Which biaxial strain in the (001) plane brings Zr4GeSb7 (Pm) to the wanted mean nearest-neighbour distance

The question was at which biaxial strain in the (001) plane the mean nearest-neighbour distance of Zr4GeSb7 (Pm) reaches 2.9546 Å, within 0.0020 Å. I answered it with r2SCAN calculations in VASP 6.6.1. The setup allows runs at -1.6, -0.8, 0, +0.8 and +1.6 %, but not at any other setting.

First I tried -0.8 % and got 2.9329 Å. With the current value too low, and given that stretching a crystal usually moves its atoms apart, the sensible next step was 0 %. It produced 2.9444 Å. Going by a straight line through the last two points, about +0.71 % should hit the target. The nearest setting, +0.8 %, gave 2.9534 Å. That was close enough, so the search ended after three runs.